This search goes through 8 crystals of space group P-43m until one reaches an effective hole mass of 0.28 mₑ within 0.02 mₑ. Calculations use LDA in Quantum ESPRESSO 7.5, one candidate at a time. Before these calculations, all structures had been relaxed with PBEsol. Earlier calculations give the following values of minimum direct gap for the candidates.

```
candidate,minimum direct gap (eV)
ZnCd3Te4,0.60
Mg3CdS4,2.49
ZrSn3C4,2.06
ZnCd3S4,1.04
GaAl3N4,3.34
Sc3AlN4,2.45
ZnCd3Se4,0.44
Ga3AlN4,2.40
```

In earlier results for crystals of space group P-43m, the effective hole mass is mostly larger where the minimum direct gap is larger. The search relies on this within these crystals. For ZnCd3Te4, the first candidate, the calculated effective hole mass is 0.13 mₑ. Since the value is too low, we choose ZnCd3S4, whose minimum direct gap is larger at 1.04 eV. The result is 0.28 mₑ. This crystal meets the target of 0.28 mₑ within tolerance, so the search stops.